There are 9 films with (001) faces that contain nickel to choose from, and the goal is a density of states near the Fermi level of 0.74 states/eV per atom within 0.01 states/eV per atom. Candidates are calculated in turn with PBEsol in CP2K 2026.2.

Earlier calculations give the mean nearest-neighbour distance for every candidate, listed below.

```
candidate       crystal structure                    film  mean nearest-neighbour distance (Å)
NiB(001)                     Cmcm                  10.4 Å                                1.931
Ni3Sn2Sb2(001)               C2/m                   5.1 Å                                2.536
InNi2(001)                      –  7 Å, Ni at the surface                                2.402
NiGe(001)                    Pnma                   8.6 Å                                2.353
YNi(001)                     Pnma                   8.2 Å                                2.569
TaNi2(001)                 I4/mmm                  15.6 Å                                2.554
NiP(001)                     Pbca                   8.9 Å                                2.197
V2NiB3(001)                     –  9 Å, Ni at the surface                                1.940
LaNiBN(001)                P4/nmm                   7.5 Å                                1.920
```

In earlier results for films with (001) faces that contain nickel, the mean nearest-neighbour distance and the density of states near the Fermi level mostly rise together. A larger mean nearest-neighbour distance therefore points to a higher density of states near the Fermi level, and that guides the choice. The search begins with NiB(001), which gives 0.29 states/eV per atom. Too low. The next candidate is Ni3Sn2Sb2(001), whose mean nearest-neighbour distance is larger at 2.536 Å, and it gives 0.63 states/eV per atom. That is too low, so the next pick has a larger mean nearest-neighbour distance: YNi(001), with 2.569 Å. It gives 0.74 states/eV per atom. The value is acceptably close to 0.74 states/eV per atom, which makes this crystal the answer.